**Looking through crystals of three elements for a crystal of the right Debye temperature**

Among 10 crystals of three elements, the goal is a Debye temperature of 160.6 K, within 10.0 K. Candidates are calculated individually with PET-OMat-S using UPET.

The table below lists the mean nearest-neighbour distance of each candidate, as known from earlier calculations.

| candidate | mean nearest-neighbour distance (Å) |
|---|---|
| MnFe3Pt4 (I4/mmm) | 2.70 |
| NbVAs4 (Cm) | 2.59 |
| CoCu2Ag (P-6m2) | 2.56 |
| Fe5Cu4Pt (P4/mmm) | 2.57 |
| In2NiAg (C2/m) | 2.69 |
| Al12CuPt3 (Im-3m) | 2.76 |
| GaFe2P (P2_1) | 2.25 |
| TiSiC2 (R3m) | 1.95 |
| SrHfO3 (cubic perovskite) | 2.24 |
| In2TeS (R-3m) | 2.96 |

To choose the next candidate, it helps that for crystals of three elements a larger mean nearest-neighbour distance has mostly gone with a lower Debye temperature in earlier results. First up is MnFe3Pt4, and its Debye temperature is 306.4 K. Since the result is too high, I moved to a crystal with a larger mean nearest-neighbour distance, namely In2TeS (2.96 Å), which gives 163.2 K. So this is the one, and the search ends after two runs.